Using PBE+D3(BJ) in GPAW, the share of Te replaced by S was adjusted from run to run to bring the lattice parameter b of Bi2Te2Se (P2/m) to 4.171 Å, within 0.010 Å. The available settings are limited to 0, 25, 50, 75 and 100 %.

The search begins at 0 %, which yields 4.301 Å. The first run used a setting at one end of the available range, and its value was too high. Only settings on one side therefore remain, and the next is 25 %, which gives 4.243 Å.

A straight line through the last two runs reaches the target at about 56 %. The nearest available setting is 50 %, which gives 4.174 Å. The result falls within the tolerance, which completes the search.

Below is a complete list of the runs described in this section, in chronological order.

```
share replaced (%)  b (Å)
0                   4.301
25                  4.243
50                  4.174
```